We look for a crystal with a maximum gap near the Fermi level of 4.95 eV within 0.20 eV among 10 oxygen-doped crystals that contain nitrogen. Each candidate gets its own PBE calculation in GPAW.

The table below lists the distance to the site's neighbours for each candidate, taken from earlier calculations.

| candidate | crystal structure | defect | mean distance to neighbours (Å) |
|---|---|---|---|
| ZnGeN2 | R3m | O-doped, cell of 28 atoms | 2.120 |
| Si3Ge3N8 | Imm2 | O-doped, cell of 28 atoms | 2.044 |
| AlN | wurtzite | O-doped, cell of 36 atoms | 1.966 |
| Si3N4 | I-43d | O-doped, cell of 28 atoms | 1.841 |
| BN | wurtzite | O-doped, cell of 36 atoms | 1.677 |
| Ge5SnN8 | R-3m | O-doped, cell of 28 atoms | 2.130 |
| HfSi2N4 | Cc | O-doped, cell of 28 atoms | 1.813 |
| Si2GeN4 | Pm | O-doped, cell of 28 atoms | 1.847 |
| H4NF | P6_3mc | O-doped, cell of 36 atoms | 1.170 |
| Ge3N4 | I-43d | O-doped, cell of 28 atoms | 1.955 |

Earlier results for oxygen-doped crystals that contain nitrogen show that those with a larger distance to the site's neighbours mostly have a smaller maximum gap near the Fermi level. We use this to guide the choice.

We start with O-doped Si3Ge3N8, which gives 2.12 eV. That is too low, so we take a crystal with a smaller distance to the site's neighbours: O-doped BN, with 1.677 Å. It gives 5.08 eV. That matches the target 4.95 eV within the tolerance, and the search stops at this crystal after two runs.